Our aim was to locate the biaxial strain in its plane at which HfS2 (single layer) has an electron affinity of 5.139 eV, allowing a deviation of 0.005 eV, and we did this through a series of PBEsol calculations in GPAW 26.7.0. Our runs are restricted to 0, +0.75, +1.5 and +2.25 %, which means any answer must come from among these points.

The search opened with a run at 0 %, which gave 5.210 eV.

After the first run, made at an extreme of the range, came out too high, the direction of the search was fixed, and the following run at +0.75 % produced 5.174 eV.

The last two runs, joined by a straight line, point to about +1.48 %. At +1.5 %, the nearest setting we could use, the calculation gave 5.138 eV.

The result matches the target of 5.139 eV within the tolerance, and with three runs made the search was finished.